## Searching among crystals that contain tellurium for a target mean nearest-neighbour distance

The aim is to find which of 12 crystals that contain tellurium has a mean nearest-neighbour distance of 3.05 Å within 0.03 Å. Calculations with PET-MAD-S 1.6 in UPET treat the candidates one after the other. We list the known mean atomic mass of the candidates below.

```
candidate      structure  mean atomic mass (u)
GaIn3Te4            Cmmm                 115.6
Cd3TeSe2              Cm                 103.8
MgPdTe4           P2_1/c                 106.9
WSnTe2S2            Imm2                 103.6
In2GeTe2S2          Imm2                  88.8
Zn3TeC              Pmmm                  67.2
Sc4GeSnTe8          C222                  99.4
Zn4Cd8Te4SeS7         P1                  82.3
GaCuTeS               Cc                  73.2
Pb2TeS              Pmmn                 143.5
CdHgPbTe2Se           Cm                 142.4
AlGaCu2Te4            Pc                  91.8
```

In earlier results for crystals that contain tellurium, crystals with a higher mean atomic mass mostly show a larger mean nearest-neighbour distance. The search relies on this trend.

Cd3TeSe2 comes first, with a calculated mean nearest-neighbour distance of 2.69 Å.

This is too low, so we turn to a crystal with a higher mean atomic mass: Pb2TeS, with a mean atomic mass of 143.5 u, gives 3.03 Å.

This crystal is therefore the one we look for, and the search ends.